The target is a minimum direct gap of 2.74 eV for Si2GeSnO8 (Imm2), within 0.03 eV. The corresponding biaxial strain in the (100) plane is located by a sequence of PBEsol calculations in ABINIT. Within the present scheme, calculations are possible exclusively at -1.2, 0, +1.2 and +2.4 %.

A first calculation at 0 % gives 2.53 eV. This is below the target. To establish which way the value changes, a second run is made at +2.4 %, with the result 2.07 eV.

A linear estimate from the last two runs gives about −1.1 %. Since −1.2 % is the nearest available setting, it is used next, yielding 2.76 eV. This value meets the target of 2.74 eV within the tolerance, and no further run is needed.